On the pressure required for a given lattice parameter a of Se (C2/m)

Calculations with r2SCAN, performed in VASP, are used to determine the pressure at which Se (C2/m) attains a lattice parameter a of 6.904 Å, to within 0.007 Å. The set of settings at which calculations were possible is limited to 0, 0.5, 1 and 2 GPa.

The first calculation, at 0 GPa, gives 6.943 Å. At this stage the result is too high. It is known that pressure usually shortens the lattice parameters, and the search therefore moves to 1 GPa. This setting gives 6.866 Å. A straight line through the preceding two runs meets the target at approximately 0.51 GPa. Since 0.5 GPa is the nearest setting available, the calculation is made there, giving 6.904 Å. The target is thus reached within the tolerance, and the search ends here.